Using PBE in VASP, we calculate the minimum direct gap of 10 films with (100) faces that contain nitrogen one at a time until one reaches 0.53 eV, within 0.08 eV. As a starting point, the following table gives the mean nearest-neighbour distance of each candidate, taken from earlier calculations.

| candidate | crystal structure | film | mean nearest-neighbour distance (Å) |
|---|---|---|---|
| Al2GaInN4(100) | I-4 | 11.5 Å | 1.897 |
| MgSiN2(100) | Pna2_1 | 5.3 Å | 1.750 |
| Al5As2N3(100) | I-4m2 | 3.5 Å | 1.996 |
| Si2GeN4(100) | P2_1/m | 13.5 Å | 1.740 |
| Mg3PN(100) | Pnma | 5.9 Å | 2.131 |
| ZnGeN2(100) | Pna2_1 | 8.3 Å | 1.851 |
| AlNO4(100) | I-4 | 9.2 Å | 1.417 |
| Sc5GaN6(100) | C2/m | 13.5 Å | 2.189 |
| Al5P4N(100) | Imm2 | 5.6 Å | 2.162 |
| AlGa2As2N(100) | I-4m2 | 3.8 Å | 2.166 |

Among films with (100) faces that contain nitrogen, a larger mean nearest-neighbour distance has mostly gone together with a smaller minimum direct gap in earlier results, and the search makes use of this. For Sc5GaN6(100), the first candidate, the calculated minimum direct gap is 0.24 eV. Being below the target, this result leads us to Mg3PN(100), which has a smaller mean nearest-neighbour distance of 2.131 Å. The calculation returns 1.37 eV. A linear estimate from the last two results suggests a mean nearest-neighbour distance near 2.174 Å. The closest remaining candidate is AlGa2As2N(100), with 2.166 Å, which yields 0.41 eV. This is too low, so a crystal with a smaller mean nearest-neighbour distance is chosen next: Al5P4N(100), with a mean nearest-neighbour distance of 2.162 Å. It gives 0.54 eV. That crystal meets the target within the tolerance, so the search concludes here, having taken four runs.